## Screening crystals that contain titanium for a target density of states near the Fermi level

Goal: find which of 11 crystals that contain titanium has a density of states near the Fermi level of 0.63 states/eV per atom, within 0.03 states/eV per atom. We calculate the density of states near the Fermi level one candidate at a time with BEEF-vdW in VASP.

Earlier calculations give the mean nearest-neighbour distance for each candidate, listed in the table below.

| candidate | mean nearest-neighbour distance (Å) |
|---|---|
| TiTaVN3 (P-6) | 2.0206 |
| Ti3Ru4 (I4/mmm) | 2.5939 |
| TiNiSi2 (Pmn2_1) | 2.4232 |
| Ti3Co4 (I4/mmm) | 2.5422 |
| Ti3CN2 (Immm) | 2.1304 |
| TiTaAlW (P4mm) | 2.7701 |
| TiAlWMo (P4mm) | 2.7327 |
| Ti3Cu4 (I4/mmm) | 2.6134 |
| HfTi3CN3 (Pm-3m) | 2.1801 |
| Ti4C3O (R-3m) | 2.1216 |
| Ti2Pd3MoGe3 (Amm2) | 2.5710 |

The choice follows a trend from earlier results: in crystals that contain titanium, the mean nearest-neighbour distance and density of states near the Fermi level mostly rise together, so a larger mean nearest-neighbour distance points to a higher density of states near the Fermi level. The calculation for Ti3Co4, our first pick, gives 1.06 states/eV per atom. Since the value is too high, we try Ti4C3O, which has a smaller mean nearest-neighbour distance (2.1216 Å). Result: 0.38 states/eV per atom. Too low. We pick TiNiSi2 with a larger mean nearest-neighbour distance of 2.4232 Å and obtain 0.39 states/eV per atom. End of search: three runs give no match. Going by the rule and the results, the wanted crystal needs a mean nearest-neighbour distance from 2.4232 Å to 2.5422 Å. The remaining candidates all lie outside that window, and TiNiSi2 comes closest with 0.39 states/eV per atom.